This entry documents a search for the strain along [1-100] under uniaxial stress at which W2Se3S (P3m1) attains a uniaxial stress of −0.780 GPa (tolerance 0.200 GPa), using GFN1-xTB in tblite. The search is restricted to the computed settings, namely -1, -0.5, +0.5 and +1 %.

The search begins at +0.5 %, where the result is 0.938 GPa.

As more stretching needs more tensile stress, and the value obtained so far was too high, the search continued with −0.5 %. The result was −0.888 GPa. This value lies within the tolerance of the target, and the search stops after two runs.